# The density of crystals of two elements and the search for a set value

We have 13 crystals of two elements. We want one whose density is 3.32 g/cm³, give or take 0.60 g/cm³. The density comes from PBEsol calculations in GPAW 26.7.0, one crystal after another. Known in advance: the mean atomic mass of each candidate. Here it is:

\begin{tabular}{lrr}
\hline
candidate & structure & mean atomic mass (u) \\
\hline
GaF & zinc blende & 44.4 \\
TaW & Cmmm & 182.4 \\
Ni3Si & Cu3Au type & 51.0 \\
AlCu3 & Cu3Au type & 54.4 \\
ZrN & rock salt & 52.6 \\
MoP & WC type & 63.5 \\
SrC2 & I4/mmm & 37.2 \\
BiO & R3m & 112.5 \\
AgPt3 & Cu3Au type & 173.3 \\
ZnS & wurtzite & 48.7 \\
TiSe & P4/nmm & 63.4 \\
AlAu & CsCl type & 112.0 \\
MnNi3 & Cu3Au type & 57.8 \\
\hline
\end{tabular}

For crystals of two elements, a higher mean atomic mass mostly means a higher density. We use this to choose the next candidate.

For Ni3Si, the first candidate, the density is 8.07 g/cm³. Too high. We move to a lower mean atomic mass and pick SrC2, whose mean atomic mass is 37.2 u. This gives 3.34 g/cm³. So this is the crystal we were looking for.